Here 10 crystals with the rock-salt structure are screened for a lattice parameter a of 5.6640 Å, with a tolerance of 0.0600 Å, by calculating one candidate after the other with LDA in ABINIT.

The mean atomic mass, known beforehand for all candidates, is given in the table below.

| candidate | mean atomic mass (u) |
|---|---|
| LiCl | 21.20 |
| MnSe | 66.95 |
| ZrC | 51.62 |
| LaS | 85.48 |
| TbSe | 118.95 |
| SmO | 83.18 |
| TmSb | 145.34 |
| HfC | 95.25 |
| SnSe | 98.84 |
| PbTe | 167.40 |

Earlier results for crystals with the rock-salt structure show that those with a higher mean atomic mass mostly have a larger lattice parameter a, which helps guide the choice of the next candidate. SmO was calculated first and gives a lattice parameter a of 4.8902 Å. That is too low, so the next candidate should have a mean atomic mass that is higher: TmSb, with 145.34 u. It gives 6.0555 Å. From a straight line through the last two points, the target should lie at a mean atomic mass of around 124.46 u. TbSe, at 118.95 u, is the closest of those left and gives 5.6702 Å. This is the one we were after, which ends the search after three runs.